Using MACE and MACE-MPA-0, we look for the strain along [1-100] under uniaxial stress at which the calculated uniaxial stress of Ni (hcp) equals -2.0 GPa, allowing a deviation of 0.4 GPa. For this task, the runs have been set up at -1.6, -0.8, +0.8 and +1.6 % and at no other settings.

The first calculation, at -1.6 %, yields -3.8 GPa. Our current result is too low, and we know that more stretching needs more tensile stress. This tells us which side of the range to search, and the next run, with +0.8 %, gives 1.9 GPa. A straight line through the last two runs reaches the target at about -0.84 %. The nearest available setting is -0.8 %, and it gives -1.9 GPa. This lies within the tolerance of the target, so the search ends here.

The table below lists every run described above, in the order in which it was carried out.

```json
[
  {"strain (%)": -1.6, "uniaxial stress (GPa)": -3.8},
  {"strain (%)": 0.8, "uniaxial stress (GPa)": 1.9},
  {"strain (%)": -0.8, "uniaxial stress (GPa)": -1.9}
]
```